A target density of states near the Fermi level among crystals of space group F-43m

Among 8 crystals of space group F-43m, which one has a density of states near the Fermi level of 0.26 states/eV per atom? The tolerance is 0.02 states/eV per atom. Candidates are calculated one after another with r2SCAN-L in VASP.

The following table gives the mean atomic mass of all candidates. These values were available before the search.

<table>
<tr><th>candidate</th><th>mean atomic mass (u)</th></tr>
<tr><td>TiCu4Ru</td><td>67.19</td></tr>
<tr><td>MnCoPtGe</td><td>95.40</td></tr>
<tr><td>MnCoIrGe</td><td>94.68</td></tr>
<tr><td>TiCu4Ag</td><td>68.32</td></tr>
<tr><td>MnCoRhGe</td><td>72.35</td></tr>
<tr><td>TiCu4Ir</td><td>82.38</td></tr>
<tr><td>TiCu4Pt</td><td>82.86</td></tr>
<tr><td>MnCoAuGe</td><td>95.87</td></tr>
</table>

For crystals of space group F-43m, earlier results link the mean atomic mass and the density of states near the Fermi level. Where the mean atomic mass is higher, the density of states near the Fermi level is mostly lower. This guides the selection.

We start with TiCu4Pt. The calculation gives 0.42 states/eV per atom.

Too high, so we move to a higher mean atomic mass. The candidate is MnCoIrGe, at 94.68 u. The calculation yields 0.26 states/eV per atom.

The tolerance is met by this crystal. The search took two runs in total.